The task is to find the biaxial strain in the (001) plane at which Ba2HfTiO6 (Fm-3m) has a volume per atom of 13.25 Å³, within 0.03 Å³. I use r2SCAN in the unnamed code for the calculations. For this exercise, runs are possible at -3, -2, -1 and 0 % only.

The first calculation is at 0 %. It gives 13.60 Å³. The value so far is too high. Since stretching a crystal usually gives it more volume, I know which side to search on, and I try -2 % next. It gives 13.24 Å³. That is close enough to 13.25 Å³, and the search ends. Between the runs, an interpolation puts the exact value of 13.25 Å³ at about -1.94 %.